The lattice parameter a of TiO2 (I4_1/amd) as a function of share of Ti replaced by Sn

We want to find the share of Ti replaced by Sn at which TiO2 (I4_1/amd) has a lattice parameter a of 3.78 Å, to within 0.01 Å. The calculations use LDA in VASP. Calculations can be done at 0, 25, 50, 75 and 100 % and at no other settings.

A first run at 75 % comes out at 3.90 Å. The value is too high, and one run alone does not show the direction, so we add a run at 50 %. Result: 3.81 Å.

Closer, but short of the target, so the next run is at 25 %, a bit further. Result: 3.78 Å. This lands close enough to 3.78 Å, and we stop.